Locating the strain along [0001] under uniaxial stress at which NiAs (NiAs type) reaches a target uniaxial stress

For NiAs (NiAs type), we vary the strain along [0001] under uniaxial stress until the uniaxial stress matches -1.37 GPa within 0.30 GPa. All runs use PBEsol in the unnamed code. The available settings are limited to -1.5, -0.75, +0.75 and +1.5 %.

The search begins at +1.5 %, which gives 2.51 GPa. So far the result is too high. From physics, more stretching needs more tensile stress. This points to -0.75 %, and the run gives -1.31 GPa. This value is within the tolerance, which ends the search.